Here there are 13 crystals that contain strontium, and the goal is the one whose longitudinal speed of sound comes to 4.452 km/s, within 0.100 km/s. Each candidate is calculated separately with r2SCAN, using the unnamed plane-wave code. From earlier calculations we already know the mean nearest-neighbour distance of each candidate, which is listed here:

```
candidate            mean nearest-neighbour distance (Å)
SrNb2PbO6 (Fm-3m)                                  2.192
SrNiF6 (R-3m)                                      1.884
SrCaTe2 (P4/mmm)                                   3.277
Sr3Zr2RuO9 (P-3m1)                                 2.179
RbSr2AsBr2 (P-6m2)                                 3.249
BaSrHfTiO6 (Pmm2)                                  2.117
BaSrBiCl (P4/mmm)                                  3.358
SrCeO3 (P3m1)                                      2.293
SrVNiAs2 (I-4m2)                                   2.593
Na2SrCdSb2 (Pmc2_1)                                3.095
Sr2ZnAsP (Cmc2_1)                                  2.726
BaSrPCl (P4/mmm)                                   3.151
Sr2LiReO6 (Fm-3m)                                  2.069
```

For crystals that contain strontium, earlier results show that the mean nearest-neighbour distance and the longitudinal speed of sound mostly move in opposite directions, with a larger mean nearest-neighbour distance going along with a lower longitudinal speed of sound, and that guides the search.

Beginning with BaSrPCl, we get a longitudinal speed of sound of 4.344 km/s. We're below the target, so we pick Na2SrCdSb2, whose mean nearest-neighbour distance of 3.095 Å is smaller. That gives 3.401 km/s. Contrary to the rule of thumb, Na2SrCdSb2 ends up further from the target. Clearly more than the mean nearest-neighbour distance matters, but the search continues. We're below the target, so we pick SrVNiAs2, whose mean nearest-neighbour distance of 2.593 Å is smaller. That gives 4.396 km/s. So the search stops here, since this crystal is the one we were after, found after three runs.